At which strain along [1-100] under uniaxial stress does the volume per atom of GaAlP2 (P3m1) reach 20.467 Å³, within 0.020 Å³? Calculations with PBEsol in ABINIT are used to answer this question. Within this study, a crystal can be computed at -1, 0, +1 and +2 % only.

At 0 %, the starting point, the calculation returns 20.361 Å³.
It is well established that stretching a crystal usually gives it more volume. As the current result was too low, the setting +2 % was the sensible next choice, and it returned 20.573 Å³.
A linear estimate from the two most recent results points to roughly +1.0 %. The closest setting that can be used is +1 %, and it yields 20.467 Å³.
The result falls within the tolerance, which concludes the search.